### Search over strain along [11-20] under uniaxial stress for a chosen volume per atom of Co3NiSi8 (R-3m)

Goal: find the strain along [11-20] under uniaxial stress that brings the volume per atom of Co3NiSi8 (R-3m) to 12.86 Å³, give or take 0.01 Å³. Method: PBE, code: VASP 6.6.1. Calculations can be done at -1, -0.5, 0, +0.5 and +1 %, and at no other setting.

Our first setting is 0 %. It gives 12.90 Å³.
The value so far is too high. Since stretching a crystal usually gives it more volume, the next setting to try is −0.5 %, which gives 12.88 Å³.
A straight line through the last two runs reaches the target at about −1.00 %. The nearest setting we can use is −1 %, and it gives 12.86 Å³.
This is within the tolerance, and the search is complete after three runs.